The target is a uniaxial stress of -0.559 GPa for Te (P3_221), to within 0.050 GPa. Runs with PBEsol in GPAW 26.7.0 at different values of the strain along [11-20] under uniaxial stress are used to locate it. We were able to run the calculations at -1.6, -0.8, +0.8 and +1.6 %, and at no other settings.

Starting at +1.6 %, we obtain 0.464 GPa. Because more stretching needs more tensile stress, a result that is too high tells us which side of the range to try next. We therefore choose -0.8 % and obtain -0.276 GPa. From a straight line through the latest two values, the target falls at roughly -1.72 %. Running the nearest setting, -1.6 %, gives -0.578 GPa. Since this matches the target of -0.559 GPa within the tolerance, no further runs are needed.

The table below lists all runs described above, in the order in which they were made.

```
strain (%)  uniaxial stress (GPa)
1.6                         0.464
-0.8                       -0.276
-1.6                       -0.578
```